Calculations with PBE in Quantum ESPRESSO were run to find the pressure that brought the lattice parameter c of NaInO2 (R-3m) to 16.241 Å within 0.060 Å. The available runs covered 0, 5, 10 and 20 GPa, and nothing in between or beyond.

The starting point was 0 GPa. The result was 16.621 Å.

The last result was too high. The next setting, 5 GPa, was chosen on the side indicated by the fact that pressure usually shortens the lattice parameters. It gave 16.210 Å.

At 5 GPa, the value of 16.210 Å was within tolerance, and the search ended after two runs.

The runs, interpolated, gave about 4.62 GPa as the setting for exactly 16.241 Å.